# Locating the pressure at which ZnCdSn2O4 (Imm2) attains a given band gap

Using r2SCAN+rVV10 in VASP 6.6.1, we determined the pressure required for the band gap of ZnCdSn2O4 (Imm2) to equal 0.68 eV within 0.03 eV. The crystal structures used in these calculations had previously been relaxed with r2SCAN+D3(BJ). Runs are available at 0, 1.5, 3 and 6 GPa and at no other settings.

At 0 GPa, the initial run gave a value of 0.96 eV. An extreme setting was used for the first run, and its value exceeded the target. The remaining candidates therefore all lay to one side of it. Moving to 3 GPa gave 0.68 eV. With this value inside the tolerance, the search was concluded.